## Search over biaxial strain in the (0001) plane for a target volume per atom of MgZn7Se2S6 (P3m1)

Which biaxial strain in the (0001) plane gives MgZn7Se2S6 (P3m1) a volume per atom of 20.517 Å³, to within 0.090 Å³? This is determined by calculations with PET-OMat-S in UPET 0.3.1. Calculations are limited to -3, -1.5, 0, +1.5 and +3 %.

Run 1, at 0 %: 21.390 Å³.

The current value is too high. Since stretching a crystal usually gives it more volume, the next run uses -3 %, which gives 20.505 Å³.

This matches the target within tolerance. Two runs in total.

Exactly 20.517 Å³ corresponds to roughly -2.96 %, interpolated between the runs.